**Which strain along [1-100] under uniaxial stress gives Pt2Si (P-62m) the transverse strain we want?**

Using PBEsol in VASP 6.6.1, we search for the strain along [1-100] under uniaxial stress at which the transverse strain of Pt2Si (P-62m) equals 0.803 % within 0.100 %. You can only run the calculation at the following settings: -3, -1.5, +1.5 and +3 %.

The first run, at -3 %, gives 1.568 %. So far the value is too high. Since a crystal that is stretched in one direction usually shrinks across it, the next run uses +1.5 %, which gives -0.665 %.

Drawing a straight line through the last two results, we expect the target at about -1.5 %. We run at the closest available setting, -1.5 %, and get 0.746 %. This lies within the tolerance of the target, so no further runs are needed.

The table below lists all the runs described above, in the order in which they were made.

```
strain (%)	transverse strain (%)
-3	1.568
1.5	-0.665
-1.5	0.746
```